Target: a volume per atom of 12.97 Å³ for SrCaCu2O4 (I4/mmm), within 0.02 Å³. Variable: biaxial strain in the (001) plane. Method: PBE in VASP. Runs can be made only at -1, -0.5, 0, +0.5 and +1 %. Settings in between cannot be run.

Start at +0.5 %. Result: 13.03 Å³.

Because stretching a crystal usually gives it more volume and the current value is too high, the next setting to try is 0 %. This yields 12.93 Å³.

The target of 12.97 Å³ sits between two neighbouring settings, 0 % and +0.5 %. Neither result is within the tolerance. The best available choice is 0 %, which gives 12.93 Å³. A linear estimate places the target at about +0.20 %.